### Strain normal to the plane of Zr3HfO8 (Amm2) as a function of biaxial strain in the (010) plane

At which biaxial strain in the (010) plane does Zr3HfO8 (Amm2) reach a strain normal to the plane of 0.618 %, within 0.080 %? This is determined by calculations with PET-OMat-S in UPET 0.3.1. The permitted settings are -1, -0.5, +0.5 and +1 %. No other values can be requested.

Run 1: +1 %, result −0.727 %. Value so far: too low. Physically, a crystal that is stretched in a plane usually gets thinner across it. The search therefore moves to −0.5 %, with the result 0.401 %. From the last two points, a straight line predicts the target at about −0.79 %. Running at −1 %, the nearest available value, gives 0.786 %. The search ends without a match. The target 0.618 % lies between the results for the adjacent settings −1 % and −0.5 %, and both are outside the tolerance. −1 % comes closest (0.786 %). A straight line between the two results gives about −0.78 %.